At which biaxial strain in the (001) plane does the in-plane stress of BaSrZr2O6 (Pmm2) come to -2.6 GPa, within 0.5 GPa? We answer this with calculations using r2SCAN in the unnamed plane-wave code. Runs are possible only at -1.5, -0.75, +0.75 and +1.5 %, and the search therefore stays within this set.

At +0.75 %, the first calculation yields 2.6 GPa. The current value is too high. Since more stretching needs more tensile stress, the search moves to -0.75 %, which gives -2.7 GPa. This is close enough to the target of -2.6 GPa, and the protocol ends after two runs. Interpolating between the runs, we place exactly -2.6 GPa at about -0.722 %.